Problem: which of 15 crystals of space group R3 has a band gap of 3.221 eV, within 0.200 eV? I calculate the band gap with HSE06 in the unnamed code, one candidate at a time. The geometries come from a prior relaxation with PBE.

The table lists the mean atomic mass, which I already have for all candidates.

| candidate | mean atomic mass (u) |
|---|---|
| MgZnSiGeO6 | 28.64 |
| ScAlGaBiO6 | 44.66 |
| Hf2FeCuO6 | 57.24 |
| Cu2GeSnO6 | 41.44 |
| ScTi2BiO6 | 44.57 |
| Y3Au3Se4S2 | 103.14 |
| Nb2Ag2Se3O3 | 68.65 |
| KLiNb2O6 | 32.78 |
| NaLiNb2O6 | 31.17 |
| TiVMn2O6 | 30.47 |
| TiCo2SnO6 | 38.04 |
| TiIn3O6 | 48.83 |
| VCr2AlO6 | 27.79 |
| AlGa5As6 | 68.76 |
| AlGaIn2S6 | 51.87 |

In earlier results for crystals of space group R3, the band gap is mostly smaller when the mean atomic mass is higher. This tells me which candidate to try. The first candidate is Y3Au3Se4S2. Its band gap is 0.705 eV. Since that falls short, I pick AlGa5As6, with the lower mean atomic mass of 68.76 u. Its result is 1.140 eV. The result is below the target. Next I try TiIn3O6, whose mean atomic mass is lower (48.83 u), and obtain 0.000 eV. Contrary to the rule of thumb, TiIn3O6 brings me further from the target. I note that the mean atomic mass is not all that counts and carry on. To bring the value up I need a lower mean atomic mass, so I calculate VCr2AlO6 (27.79 u) and find 3.253 eV. This crystal meets the requirement, and the search ends.